Screening crystals with the bcc structure for a prescribed Fermi velocity

A crystal with a Fermi velocity of 13.7 ×10⁵ m/s within 0.4 ×10⁵ m/s is sought among 9 crystals with the bcc structure. The calculations, performed one candidate at a time, employ AM05 in Quantum ESPRESSO.

For each candidate, the volume per atom has been determined in earlier calculations. These values are collected below.

| candidate | volume per atom (Å³) |
|---|---|
| Bi | 30.029 |
| Ru | 13.690 |
| Pt | 15.095 |
| Cu | 11.267 |
| Fe | 10.780 |
| Na | 37.190 |
| Ag | 16.751 |
| Sb | 25.765 |
| Co | 10.477 |

For crystals with the bcc structure, prior data suggest that the volume per atom and the Fermi velocity rise together: a larger volume per atom mostly coincides with a higher Fermi velocity. This relation is used to guide the search.

For the first candidate, Sb, the calculation yields 14.7 ×10⁵ m/s.

With the result too high, Pt is selected for its smaller volume per atom (15.095 Å³). Its calculated value is 6.9 ×10⁵ m/s.

The result being too low, the search proceeds to Ag, whose volume per atom of 16.751 Å³ is larger. It returns 13.7 ×10⁵ m/s.

With this result, the desired crystal has been found after three runs in total.